## Finding the strain along [010] under uniaxial stress that gives Ti3PdSi4 (Pc) the wanted transverse strain

For Ti3PdSi4 (Pc), I searched for the strain along [010] under uniaxial stress that gives a transverse strain of -0.7 %, within 0.1 %. The runs used MACE-MPA-0 in MACE. Any run would have to use one of -2, -1, +1 and +2 %.

The first run, at -1 %, gives 0.4 %.

The current value is too high. The relevant fact here is that a crystal that is stretched in one direction usually shrinks across it. Following it, the next setting is +1 %. That run gives -0.3 %.

The linear estimate from the last two runs is about +2.1 %. I used +2 %, the closest setting, and got -0.7 %.

That is close enough to the target of -0.7 %, and I stopped there.